Search among crystals that contain silver for a target elastic constant C12

Calculations with LDA in VASP 6.6.1 are made for one candidate after another, to find which of 11 crystals that contain silver has an elastic constant C12 of 78.1 GPa within 4.0 GPa. Values of formation energy from prior calculations are available for all candidates:

| candidate | formation energy (eV/atom) |
|---|---|
| KAg2BN2 (I4/mmm) | −0.047 |
| Ba2AgAuBi2 (P-6m2) | −0.754 |
| NiAg (WC type) | 0.287 |
| Li2AlAg (Heusler) | −0.192 |
| ZnAg (CsCl type) | −0.065 |
| AgInTe2 (I-42d) | −0.208 |
| Ag3AuS2 (R32) | −0.040 |
| CdAg (CsCl type) | −0.075 |
| YAgSe2 (P3m1) | −1.197 |
| MnCoAgSn (F-43m) | 0.271 |
| Li2AgPd (Heusler) | −0.330 |

Earlier results for crystals that contain silver show that those with a higher formation energy mostly have a higher elastic constant C12. This guides the choice of candidates.

First, NiAg is calculated, giving 156.7 GPa. The result exceeds the target, so the search turns to a lower formation energy. With Li2AgPd, whose formation energy is −0.330 eV/atom, the value is 76.1 GPa. With 76.1 GPa, Li2AgPd meets the target of 78.1 GPa. In all, two runs were made.